This section finds the biaxial strain in the (100) plane at which Ti2SiGe (C2/m) has a volume per atom of 15.354 Å³, within 0.010 Å³. The runs use r2SCAN in VASP. The calculations cover only the settings -1, -0.5, 0, +0.5 and +1 %.

At 0 %, the first run gives 15.279 Å³. The result so far is too low. Since stretching a crystal usually gives it more volume, the next setting is +1 %. It gives 15.420 Å³. A straight line through the last two runs reaches the target at about +0.53 %. The nearest setting available is +0.5 %. It gives 15.349 Å³. That is within the tolerance, so no further run is needed.